Target: a band gap of 2.22 eV, within 0.03 eV. The candidates are 8 crystals of space group P3m1. Their band gap is calculated one by one with r2SCAN0 in VASP. The crystal structures were relaxed beforehand with PBE+D3(BJ).

Each candidate's mean atomic mass is given in the following table.

<table>
<tr><th>candidate</th><th>mean atomic mass (u)</th></tr>
<tr><td>W2SeS3</td><td>90.5</td></tr>
<tr><td>ZrSnSeS3</td><td>64.2</td></tr>
<tr><td>WMoSe2S2</td><td>83.6</td></tr>
<tr><td>Ga3InSeS3</td><td>62.4</td></tr>
<tr><td>HfSnSeS3</td><td>78.7</td></tr>
<tr><td>Hf2TiSe3S3</td><td>82.0</td></tr>
<tr><td>Al2Sb4As3P3</td><td>71.6</td></tr>
<tr><td>SiSeS</td><td>46.4</td></tr>
</table>

Among crystals of space group P3m1, a higher mean atomic mass mostly goes with a smaller band gap. Earlier results show this. The choice of candidate follows from it.

1. The first candidate is Hf2TiSe3S3. Its band gap comes out at 1.63 eV.
2. Too low. The next pick is Al2Sb4As3P3, whose mean atomic mass is lower, at 71.6 u. The result is 0.00 eV.
3. For Al2Sb4As3P3, the value went the wrong way. The rule of thumb failed here. The mean atomic mass alone does not decide. The search continues. Since the value is too low, we picked SiSeS, which has a lower mean atomic mass of 46.4 u. The result is 2.23 eV.

This crystal is the one sought. The search ends.